### Search over strain along [110] under uniaxial stress for a target mean nearest-neighbour distance of Mn2Fe3Ni4Pd (P4mm)

Wanted is the strain along [110] under uniaxial stress at which the mean nearest-neighbour distance of Mn2Fe3Ni4Pd (P4mm) comes to 2.4709 Å, give or take 0.0006 Å. The answer comes from calculations with SevenNet-0 in SevenNet. The available settings are limited to 0, +0.5, +1 and +1.5 %.

The first run is at 0 % and gives 2.4796 Å. At the extreme setting of the first run, the value is too high. This leaves settings on one side only. The search moves to +0.5 %. It gives 2.4755 Å. A linear estimate from the last two runs puts the target at about +1.06 %. The closest setting on offer is +1 %. It gives 2.4710 Å. The result is close enough to the target. No further runs are needed.

The table lists each run described above, in order.

| strain (%) | mean nearest-neighbour distance (Å) |
|---|---|
| 0 | 2.4796 |
| 0.5 | 2.4755 |
| 1 | 2.4710 |